To see where the density of Na2SiO3 (Cmc2_1) comes to 2.65 g/cm³ within 0.01 g/cm³, I varied the biaxial strain in the (010) plane and calculated each case with PBEsol in VASP. Of all the settings, only -1, 0, +1 and +2 % are open to me for runs.

At 0 %, the first result was 2.62 g/cm³. The value so far was too low. Since stretching a crystal usually lowers its density, I knew which side to go to, and the next run at -1 % gave 2.65 g/cm³. That falls within the tolerance, so I did not need further runs. It took two runs in all.